# Target density for TaVS5 (Pm): scan of pressure

Calculations with PBEsol in the unnamed plane-wave code determine the pressure that brings the density of TaVS5 (Pm) to 5.8 g/cm³ within 0.1 g/cm³. Of all settings, only 0, 2.5, 5 and 10 GPa can be used for runs.

The first run, at 2.5 GPa, gives 4.9 g/cm³. 5 GPa comes next, because the value is too low and pressure raises the density. It yields 5.2 g/cm³. A straight line through the last two runs reaches the target at about 10.0 GPa. The nearest available setting, 10 GPa, gives 5.8 g/cm³. Done: 10 GPa, 5.8 g/cm³, after three runs.

The table lists every run in the order performed.

```
pressure (GPa)  density (g/cm³)
2.5                         4.9
5                           5.2
10                          5.8
```